The task is to pick out, from 9 crystals of space group R-3, one with a Debye temperature of 553 K within 20 K. The candidates are calculated singly with LDA in the unnamed plane-wave code. The table below collects the mean nearest-neighbour distance of each candidate, taken from earlier calculations.

```
candidate  mean nearest-neighbour distance (Å)
ScAlO3                                  1.9020
ScInO3                                  2.0533
YScO3                                   2.0827
MgSiO3                                  1.7999
PdPt3Se8                                2.5127
ScGaO3                                  1.9473
MgSnO3                                  2.0242
TeSO6                                   1.6872
PdPt3Te8                                2.6909
```

Earlier results for crystals of space group R-3 show that those with a larger mean nearest-neighbour distance mostly have a lower Debye temperature. We use this to guide the choice. The first candidate is PdPt3Te8, and it gives 217 K. Too low. Going to a smaller mean nearest-neighbour distance, we tried YScO3 (2.0827 Å) and got 556 K. So this is the crystal we were looking for, and the search ends after two runs.